### Searching crystals of space group Pmn2_1 for a chosen minimum direct gap

We had 11 crystals of space group Pmn2_1 and wanted one with a minimum direct gap of 3.06 eV, give or take 0.09 eV. Each candidate took its own PBE0@PBE calculation in GPAW, one after the other. Before any of this, the crystal structures had been relaxed with r2SCAN. For every candidate the mean atomic mass was on hand from the start, listed in the table below.

```
candidate	mean atomic mass (u)
AlInAs2	72.9
Ga2SeS	62.6
ZnAg2SnS4	66.0
Cd2TeSe	107.8
Ag3PS4	60.4
TaNbO5	50.6
ZnCdTe2	108.2
AlSbAs2	74.6
WSnO5	54.6
InHO2	37.0
GaAlAs2	61.6
```

We relied on a trend from earlier results for crystals of space group Pmn2_1: a higher mean atomic mass mostly came with a smaller minimum direct gap. First up was GaAlAs2. Its minimum direct gap was 2.66 eV. With the result below the target, we chose WSnO5, which had a lower mean atomic mass at 54.6 u, and got 3.66 eV. From the last two results, a straight line gave about 58.8 u as the mean atomic mass to aim for. Among the remaining crystals Ag3PS4 was closest, at 60.4 u, and it gave 3.01 eV. So this was the crystal we had been looking for.